**Ge4PbO9 (C2): reaching a target band gap by varying the strain along [100] under uniaxial stress**

At which strain along [100] under uniaxial stress does the band gap of Ge4PbO9 (C2) reach 3.67 eV, within 0.01 eV? We answer this with calculations using PBEsol in Quantum ESPRESSO. Only a fixed set of settings is available. These are 0, +1.2, +2.4 and +3.6 %.

The first run is at +3.6 %. It gives 3.58 eV.

The first run sits at one end of the available settings. Its value is too low. Settings on one side remain to be tried. Next comes +1.2 %, with a result of 3.65 eV.

A straight line through the last two runs reaches the target at about +0.5 %. The nearest available setting is 0 %. It gives 3.67 eV.

The value lies within the tolerance. We stop after three runs.